The question is which share of Te replaced by Se brings the lattice parameter a of BeCu2GeTe4 (I-4) to 5.73 Å, within 0.02 Å. Each run uses r2SCAN in the unnamed code. Runs can be made at 0, 25, 50, 75 and 100 % and at no other settings.

At 100 %, the result is 5.50 Å.
The first run used the extreme setting and gave a value that is too low, so only settings on one side remain. The next is 75 %, which gives 5.61 Å.
A linear estimate from the last two runs puts the target near 48 %. The closest setting, 50 %, yields 5.73 Å.
That is close enough to 5.73 Å, within tolerance, so no further run is made.